Calculations with PBE in VASP 6.6.1 are carried out at several settings of pressure in order to determine where the lattice parameter c of Fe2CoNi (Cm) reaches 4.3699 Å, within 0.0040 Å. Runs can be carried out at 0, 2.5, 5 and 10 GPa only.

The first run, at 2.5 GPa, gives 4.3596 Å. The present value is too low. As pressure usually shortens the lattice parameters, the appropriate next setting is 0 GPa. The calculation at this setting gives 4.3775 Å. The target of 4.3699 Å lies between the results for 0 GPa and 2.5 GPa, which are neighbouring settings, but neither result is within the tolerance. The closer of the two is 0 GPa, with 4.3775 Å. Linear interpolation between the two results places the target at about 1.1 GPa.